We determine the strain along [0001] under uniaxial stress at which the minimum direct gap of Sb2TeSe2 (R-3m) reaches 0.59 eV, within 0.01 eV, using vdW-DF-cx calculations in SIESTA. Prior to these calculations, the structures were relaxed with HSE06+D3. Calculations are available only at -2, -1, 0, +1 and +2 %.

At +1 %, the first calculation yields 0.56 eV.

A single run leaves the direction open, and the value is below the target. We therefore calculate at -1 % as well and obtain 0.48 eV.

A straight line through the two most recent points meets the target near +1.7 %. The run at +2 %, the nearest possible setting, yields 0.59 eV.

The target of 0.59 eV is thus met within the tolerance, and the search stops here.